Question: which pressure brings the density of Al2SbP (P-4m2) to 3.673 g/cm³, within 0.010 g/cm³? Method: PET-OMAD-S+D3(BJ) in UPET. The choice of setting is limited to 0, 1, 2 and 4 GPa.

Starting at 4 GPa gives a value of 3.807 g/cm³.

So far the result is too high. Since pressure raises the density, the search moves to 1 GPa. The value there is 3.667 g/cm³. This is within the tolerance of the target. The search ends.